Question: at which share of Se replaced by Te does the mean nearest-neighbour distance of Pt2SnSe4S2 (single layer) reach 2.4549 Å, within 0.0040 Å? Calculations with LDA in GPAW 26.7.0 answer it. The only available settings are 0, 25, 50, 75 and 100 %.

The search starts at 50 %, which gives 2.4745 Å. The result is too high. To find the direction, a second run is made at 100 %, which gives 2.5174 Å. Drawing a straight line through the last two results puts the target near 27 %. The closest available setting is 25 %, which gives 2.4545 Å. This meets the target of 2.4549 Å within tolerance, and no further runs are needed.